This page records a search among 12 crystals of space group Cmcm for a minimum direct gap of 6.6 eV, with a tolerance of 0.2 eV. Each candidate is calculated in turn with HSE06 in VASP. The crystal structures were relaxed beforehand with PBEsol.

For every candidate, the mean atomic mass is known in advance and is listed below.

| candidate | mean atomic mass (u) |
|---|---|
| InCl | 75.13 |
| InBr | 97.36 |
| Ag2S | 82.60 |
| CsAgO | 85.59 |
| CuAgSe | 83.46 |
| TaNbO5 | 50.55 |
| AgH2ClO | 32.27 |
| InPbI3 | 140.54 |
| Li4TiO4 | 15.51 |
| RbAuS | 104.83 |
| CsCu2Cl3 | 61.06 |
| KH2ClO | 18.51 |

The choice is guided by earlier results for crystals of space group Cmcm, in which candidates with a higher mean atomic mass mostly have a smaller minimum direct gap.

The first candidate is CsCu2Cl3, and its minimum direct gap comes out as 3.8 eV. This is below the target, so we move to a crystal with a lower mean atomic mass, namely Li4TiO4 (15.51 u), which gives 6.5 eV. The result meets the target of 6.6 eV, so this is the crystal we wanted.